Target: band gap of ScAlGaN3 (P3m1) equal to 2.47 eV, tolerance 0.02 eV. Variable: shear strain between [1-100] and [11-20]. Method: HSE06. Program: VASP. The crystal structures were relaxed beforehand with PBE. Runs are available only at the following settings: 0, +1.8, +3.6 and +5.4 %.

The initial calculation at 0 % yields 2.56 eV. Run 1 was made at an extreme setting, and its result was too high. The search therefore continues on one side only, with +1.8 %. Result: 2.50 eV.

The change was in the right direction but too small. Continuing to +3.6 % gives 2.41 eV. No available setting meets the tolerance. The target of 2.47 eV falls between the results for +1.8 % and +3.6 %, which are adjacent settings. Closest result: 2.50 eV, with +1.8 %. A straight line between the two results gives the target at approximately +2.4 %.

The table records each run in the sequence in which it was performed.

| strain (%) | band gap (eV) |
|---|---|
| 0 | 2.56 |
| 1.8 | 2.50 |
| 3.6 | 2.41 |